Among 12 crystals of three elements, the one with a maximum zone-centre phonon frequency without LO shift of 644.4 cm⁻¹, within 10.0 cm⁻¹, is sought. Candidates are calculated one after another with r2SCAN, using the unnamed plane-wave code. For each candidate, the volume per atom has been determined in earlier calculations:

| candidate | structure | volume per atom (Å³) |
|---|---|---|
| Sc4InN5 | I4/mmm | 11.647 |
| HfTi2C3 | I4/mmm | 11.004 |
| TiBiO3 | R-3c | 12.049 |
| YNbO4 | P-4m2 | 11.458 |
| ZnSiO3 | C2/m | 9.438 |
| GaInTe2 | P4/mmm | 27.962 |
| Ga2BP3 | Cmc2_1 | 16.948 |
| Sc2AlN3 | P-3m1 | 10.336 |
| GaAlAs2 | I-42d | 22.827 |
| MgSiP2 | I-42d | 20.858 |
| ScAlN2 | P-6m2 | 11.696 |
| YSc4N5 | R-3m | 12.018 |

Among crystals of three elements, earlier calculations indicate that those with a larger volume per atom generally have a lower maximum zone-centre phonon frequency without LO shift, and the selection was made on this basis.

Starting with HfTi2C3, the calculated value is 685.8 cm⁻¹.

This result is too high, so a crystal with a larger volume per atom is taken next: TiBiO3, with 12.049 Å³. It gives 629.9 cm⁻¹.

To raise the result, a candidate with a smaller volume per atom is selected: Sc4InN5 (11.647 Å³), giving 648.5 cm⁻¹.

This crystal is therefore the one sought.